The objective is a density of 12.326 g/cm³ for ZrHfW2Mo2 (Imm2), to within 0.010 g/cm³, by adjusting the biaxial strain in the (001) plane. Each run is a PET-MAD-S 1.6 calculation in UPET. Only the following settings can be evaluated: 0, +0.75, +1.5 and +2.25 %.

A first calculation at 0 % yields 12.617 g/cm³. The value so far is too high. Since stretching a crystal usually lowers its density, the next run uses +0.75 %, which gives 12.519 g/cm³.

Using a linear estimate from the last two runs, the target lies at about +2.23 %. The nearest available setting, +2.25 %, gives 12.329 g/cm³. The target of 12.326 g/cm³ is met at +2.25 %, with 12.329 g/cm³, after three runs.